## Molybdenum-doped crystals with a desired change in volume per atom

CHGNet 0.3.0 calculations in the chgnet package, one candidate at a time, are used to find which of 12 molybdenum-doped crystals reaches a change in volume per atom of -3.30 % within 0.20 %.

From earlier calculations, the candidates have the following distances to the site's neighbours:

```
candidate   crystal structure                      defect  mean distance to neighbours (Å)
Al2O3                    R-3c  Mo-doped, cell of 40 atoms                            2.124
Nb2InC               P6_3/mmc  Mo-doped, cell of 32 atoms                            2.176
TaAl3                  I4/mmm  Mo-doped, cell of 36 atoms                            2.764
In3BiO6                    R3  Mo-doped, cell of 30 atoms                            2.182
PbS                 rock salt  Mo-doped, cell of 32 atoms                            2.541
Co2PdSi6                P-3m1  Mo-doped, cell of 36 atoms                            2.562
La2BiO2                I4/mmm  Mo-doped, cell of 25 atoms                            3.844
Al2GaInO6                  R3  Mo-doped, cell of 40 atoms                            2.132
PbTe                rock salt  Mo-doped, cell of 32 atoms                            2.894
Ba3SrNb2O9              P-3m1  Mo-doped, cell of 30 atoms                            1.916
Hf2TiC3                 P-3m1  Mo-doped, cell of 24 atoms                            2.223
SrTiO3       cubic perovskite  Mo-doped, cell of 40 atoms                            2.031
```

Among molybdenum-doped crystals, a larger distance to the site's neighbours has mostly gone with a smaller change in volume per atom in earlier results, and this guides the search. The calculation begins with Mo-doped SrTiO3 and yields 1.23 %. Too high. A larger distance to the site's neighbours is needed, so Mo-doped PbTe (distance to the site's neighbours 2.894 Å) is calculated, giving -1.77 %. Since the value lies above the target, we turn to Mo-doped La2BiO2, whose distance to the site's neighbours is larger at 3.844 Å. It gives -3.33 %. This is the crystal sought, found after three runs.